The question here is which of 12 crystals of the Cu3Au type that contain platinum reaches a density of 18.69 g/cm³, give or take 0.30 g/cm³. We calculated the density one candidate at a time, using PBEsol in Quantum ESPRESSO.

Here is the mean atomic mass of each candidate, which is known before the search starts.

```
candidate,mean atomic mass (u)
Fe3Pt,91
ZrPt3,169
AlPt3,153
Ni3Pt,93
LiPt3,148
AgPt3,173
Cu3Pt,96
VPt3,159
Au3Pt,196
Pt3Pb,198
GaPt3,164
Pd3Pt,129
```

For crystals of the Cu3Au type that contain platinum, a higher mean atomic mass usually goes along with a higher density, based on earlier results. This helped us choose the next candidate.

1. For ZrPt3, our first candidate, we get a density of 17.65 g/cm³.
2. This is lower than we want, so we went to AgPt3, whose mean atomic mass of 173 u is higher. We get 18.84 g/cm³.

So this is the crystal we were looking for.